This search covers 14 crystals of three elements. The target is a minimum direct gap of 0.4 eV, within 0.1 eV. We run rSCAN in VASP for one candidate at a time. Before these calculations, the structures were relaxed with a different method, r2SCAN+rVV10. The table below lists the known mean atomic mass of each candidate.

```
candidate	mean atomic mass (u)
GaBN2 (P-6m2)	27.14
Ge2Sb2Se5 (P-3m1)	87.07
GaBN2 (Aem2)	27.14
AlBN2 (P-6m2)	16.45
W4Te7Se (P3m1)	142.29
SnSb2Te4 (R-3m)	124.66
PbPTe3 (R-3)	124.19
AlBN2 (Aem2)	16.45
Ge2Bi2Se5 (P-3m1)	106.45
GaBAs2 (P-6m2)	57.59
AlBN2 (P-3m1)	16.45
Mo4Te7Se (P3m1)	113.00
SnPbTe2 (Amm2)	145.28
GaBP2 (P-6m2)	35.62
```

Earlier results for crystals of three elements show a pattern. Those with a higher mean atomic mass mostly have a smaller minimum direct gap. This guides our choice.

We start with GaBN2 (P-6m2). Its minimum direct gap comes out as 2.1 eV. Too high. We move to a higher mean atomic mass and choose Ge2Sb2Se5, whose mean atomic mass is 87.07 u. The result is 0.4 eV. The search ends here, after two runs. This is the crystal we looked for.